**Finding the pressure that gives LiCu2Si (Heusler) the wanted shear modulus**

For LiCu2Si (Heusler), the shear modulus should come to 87 GPa, within 1 GPa, and the task is to find the pressure that does this. Calculations are made with PBEsol in Quantum ESPRESSO. The calculations can be set up at 0, 5, 10, 15 and 20 GPa, and at no other settings.

I start at 0 GPa, which gives 63 GPa. The value from the first run, taken at an end of the range, was too low. The settings left to try all lie on the same side of it. Of these, 5 GPa is next, with a result of 70 GPa. Linearly, the last two runs point to about 17.1 GPa. The run at 15 GPa, as close as the settings allow, gives 83 GPa. A linear estimate from the last two points puts the target near 18.1 GPa. I run at 20 GPa, the closest setting, and get 89 GPa. No setting reaches the target of 87 GPa within the tolerance. The neighbouring settings 15 GPa and 20 GPa give results on either side of it, but neither is close enough. The closest is 20 GPa, with 89 GPa. A straight line between the two results reaches the target at about 18.3 GPa.